Which of 12 crystals of space group Fmmm has a density of 6.40 g/cm³, within 0.40 g/cm³? The density is calculated with r2SCAN in the unnamed code, one candidate at a time.

The candidates, with their known mean atomic mass:

\begin{tabular}{lr}
\hline
candidate & mean atomic mass (u) \\
\hline
W2Mo3 & 131 \\
TaMoSi & 102 \\
W5Mo2 & 159 \\
MnCu3O4 & 39 \\
Nb3W2 & 129 \\
Mn2Fe3Pd7 & 85 \\
Ba2Hf2S3O3 & 78 \\
W3Mo2 & 149 \\
TaW2 & 183 \\
Nb2W3 & 147 \\
NaAuPb & 142 \\
Ti2W3 & 129 \\
\hline
\end{tabular}

Among crystals of space group Fmmm, those with a higher mean atomic mass have mostly had a higher density in earlier results, and the choice of candidates follows this. First candidate: MnCu3O4, giving 5.81 g/cm³. Too low. Next is Ba2Hf2S3O3, whose mean atomic mass is higher at 78 u, giving 6.58 g/cm³. This crystal meets the target 6.40 g/cm³ within the tolerance and ends the search after two runs.